The question is which biaxial strain in the (0001) plane gives In2TeC (R3m) an in-plane stress of -1.21 GPa, with a tolerance of 0.30 GPa. PBEsol calculations in SIESTA 5.4.2 settle it. The choice is limited to -2, -1, +1 and +2 %, since calculations are possible at these settings and at no others.

At -2 %, the first calculation gives -2.94 GPa. It is known that more stretching needs more tensile stress. Because the current value is too low, the next run used +1 % and obtained 1.28 GPa. Drawing a straight line through the last two results puts the target near -0.8 %. The run at -1 %, the nearest setting, gives -1.40 GPa. This is within the tolerance. The search is complete after three runs.